## Locating the share of Sr replaced by Ba at which SrHg (CsCl type) reached the desired density of states near the Fermi level

Calculations with PBEsol in VASP 6.6.1 were made to find at which share of Sr replaced by Ba the density of states near the Fermi level of SrHg (CsCl type) would come to 0.696 states/eV per atom, with a tolerance of 0.004 states/eV per atom. No settings other than 0, 33.3, 66.7 and 100 % could be used for the runs.

A first run was made at 33.3 %. It gave 0.673 states/eV per atom. The value was too low. Since one run alone did not indicate the direction, a second one followed at 66.7 %, giving 0.698 states/eV per atom. This lay within the tolerance of the target, and the search ended there after two runs.